Which of the crystals of two elements meets the elastic constant C11 requirement

The task is to find which of 11 crystals of two elements has an elastic constant C11 of 195.58 GPa, within 7.00 GPa. We calculate the elastic constant C11 one candidate at a time with PET-OMat-S in UPET 0.3.1.

We already know the volume per atom of each candidate from earlier calculations, listed here.

```
candidate            volume per atom (Å³)
Ti3Co (P4/mmm)                       15.0
Si7Sn3 (R3m)                         24.7
Nb4W3 (R3m)                          17.9
Nb5P6 (P6_3/mcm)                     17.2
CaGa2 (cubic Laves)                  21.3
Ru3Sn2 (R-3m)                        18.0
SiO2 (rutile)                         8.1
Mg3P2 (P-3m1)                        19.6
YIn3 (Cu3Au type)                    25.3
Sr4Sn3 (I-43d)                       36.9
Ta3Si5 (P4/mmm)                      15.3
```

Earlier results for crystals of two elements show that a larger volume per atom mostly goes with a lower elastic constant C11. This guides the choice of the next candidate.

The search begins with YIn3. Its elastic constant C11 comes out at 67.78 GPa. That is too low, so the next candidate has a smaller volume per atom: Ta3Si5, at 15.3 Å³. It gives 79.76 GPa. The value undershoots, so we select SiO2, whose volume per atom of 8.1 Å³ is smaller. This gives 371.59 GPa. Fitting a straight line to the last two points gives a volume per atom of roughly 12.4 Å³. Of the remaining crystals, Ti3Co comes closest at 15.0 Å³. It yields 199.20 GPa. The result lies within the tolerance, so this is the crystal we look for, found after four runs.